# Matching a desired defect formation energy across point defects in crystals that contain silicon

The question here is which of 8 point defects in crystals that contain silicon has a defect formation energy of 7.855 eV, within 0.300 eV, with the defect formation energy calculated for one candidate at a time at the PET-MAD-S 1.6+D3(BJ) level in UPET. As a starting point, the outward shift of the neighbours of every candidate is available from earlier calculations, and these values are given in the following table.

```
candidate,crystal structure,defect,mean outward shift of neighbours (Å)
SiGe7,Cmm2,"Si-on-Ge antisite (site 2 of 4), −1% biaxial strain in the (110) plane, cell of 32 atoms",-0.046
SiC,P6_3mc,"Si vacancy (site 3 of 3), cell of 47 atoms",0.204
Si3Ge3N8,P-6,"Si-on-Ge antisite, cell of 28 atoms",-0.079
Ti2Pt2SiGe,R3m,"Si vacancy, cell of 23 atoms",0.059
NaSi2,P4_132,"Na vacancy, cell of 23 atoms",0.060
SiSe2,Ibam,"Se-on-Si antisite, cell of 36 atoms",0.141
SiGe5N8,Pm,"Si-on-Ge antisite (site 4 of 5), cell of 28 atoms",-0.080
Ga2Si2O7,C2/m,"Si-on-Ga antisite, cell of 33 atoms",-0.233
```

The choice of candidates was guided by earlier results for point defects in crystals that contain silicon, in which a larger outward shift of the neighbours is mostly accompanied by a higher defect formation energy. Calculated first, the Si-on-Ga antisite in Ga2Si2O7 has a defect formation energy of -1.237 eV. The value lies below the target, which points to a candidate whose outward shift of the neighbours is larger. For the Na vacancy in NaSi2, with 0.060 Å, the result is 2.025 eV. Since the target is undershot, the next candidate is the Si vacancy in SiC, whose outward shift of the neighbours is larger at 0.204 Å, and it returns 7.680 eV. This crystal is therefore the one that was sought, and the search ended there.